Which of 9 crystals of space group P-4m2 has a minimum optical phonon frequency of 70.16 cm⁻¹, within 2.00 cm⁻¹? The minimum optical phonon frequency was calculated for one candidate at a time with PBEsol in VASP. Earlier calculations provide the bulk modulus for every candidate, as given in the following table.

```
candidate	bulk modulus (GPa)
ZrNbO4	204.24
Co2BrN	98.88
Zn2SeS	71.41
GaBN2	264.49
AlGa2InAs4	66.32
ZnPbP2	64.76
ZnCd3S4	65.41
AlGa3Sb2As2	59.13
GeSnPb2	37.93
```

Within crystals of space group P-4m2, the bulk modulus and the minimum optical phonon frequency have mostly risen together in earlier results, those with a higher bulk modulus having a higher minimum optical phonon frequency. The next candidate is chosen accordingly.

A first calculation on ZnCd3S4 yields 44.10 cm⁻¹.

The value lies below the target. Co2BrN, whose bulk modulus is higher at 98.88 GPa, is therefore calculated next and gives 85.75 cm⁻¹.

Linear estimate from the last two points: target at a bulk modulus of about 86.35 GPa. Closest remaining candidate: Zn2SeS, at 71.41 GPa. Result: 69.76 cm⁻¹.

Since the value is within the tolerance, this crystal is identified as the one sought, and no further candidates need to be examined.